It is to be determined which of 11 sheets that contain tellurium reaches an ionisation energy of 5.64 eV, with a tolerance of 0.03 eV. The calculations are run one candidate at a time in VASP, with PBEsol. The calculations were done on structures that had previously been relaxed with PBE.

Values of band gap, known for each candidate from previous calculations, are summarised in the following table.

```
candidate      band gap (eV)
In2TeS                 1.497
Ga6Te2Se3S             1.550
Bi2TeSe2               1.015
BiSbTeSe2              0.793
Sb2TeSe2               0.698
BiSb3Te6               0.543
BiSb3Te2Se4            0.756
Ga6Te2SeS3             1.624
InSbTe2Se              0.531
Ga3TeSeS               1.609
BiSb3Te2Se2S2          0.888
```

Earlier results for sheets that contain tellurium show that those with a larger band gap mostly have a higher ionisation energy. This was used to guide the choice of candidates.

For Sb2TeSe2, the first candidate, an ionisation energy of 5.57 eV is calculated.

Since the value is too low, a larger band gap is looked for. BiSb3Te2Se4 (0.756 eV) is chosen and gives 5.62 eV.

The target of 5.64 eV is met within the tolerance, so this crystal is the one that was looked for.